Selection of a candidate from crystals that contain gallium on the basis of volume per atom

The aim of this search is to identify, among 13 crystals that contain gallium, one whose volume per atom equals 28.80 Å³ to within 0.80 Å³. Each candidate was calculated individually with GPAW 26.7.0 at the r2SCAN level.

The candidates and their known mean atomic mass are as follows.

| candidate | mean atomic mass (u) |
|---|---|
| Nb6GaGe (Pm-3) | 87.5 |
| GaMo2 (P6_3/mmc) | 87.2 |
| AlGaAg2Se4 (I-4) | 78.5 |
| Ga2AsN (P-4m2) | 57.1 |
| AlGa2InSb4 (P-42m) | 96.0 |
| Ga3SbAs2 (P3m1) | 80.1 |
| GaIn3Sb2As2 (Cm) | 100.9 |
| ScGaN2 (R-3m) | 35.7 |
| Al2GaSb2As (P3m1) | 73.7 |
| Al5GaN6 (P31m) | 24.1 |
| Ga4As3P (P-4m2) | 66.8 |
| AlGaTe3 (C2/m) | 95.9 |
| TiGaNi (P-62m) | 58.8 |

Previous results for crystals that contain gallium show a general tendency for the volume per atom to be larger when the mean atomic mass is higher, and candidates were chosen with this in mind.

The calculation for Ga2AsN, the first candidate, gives 16.64 Å³.

As the result falls short of the target, we turned to AlGa2InSb4, whose mean atomic mass is higher (96.0 u). The calculated value is 30.34 Å³.

A straight line through the last two results puts the target at a mean atomic mass of about 91.6 u. Of the remaining candidates, Nb6GaGe comes closest (87.5 u), and it gives 17.09 Å³.

From the last two results, a linear estimate gives a mean atomic mass of approximately 95.0 u. Among the candidates not yet calculated, AlGaTe3 (95.9 u) is nearest, and its value is 29.01 Å³.

This is the crystal sought, identified after four runs.